## Ni2Pd2Si3Ge (Pm): setting volume per atom by biaxial strain in the (010) plane

Ni2Pd2Si3Ge (Pm): the biaxial strain in the (010) plane that gives a volume per atom of 13.891 Å³ within 0.009 Å³ is sought. Each run uses r2SCAN in GPAW 26.7.0. Runs are possible only at -0.75, 0, +0.75 and +1.5 %.

Run 1: 0 %, result 13.815 Å³.

Current result: too low. Because stretching a crystal usually gives it more volume, +1.5 % is the setting to try next. The run gives 13.909 Å³.

Target bracketed by 0 % and +1.5 %. At +0.75 %, in between, the result is 13.885 Å³.

The target is met within tolerance after three runs. No further runs.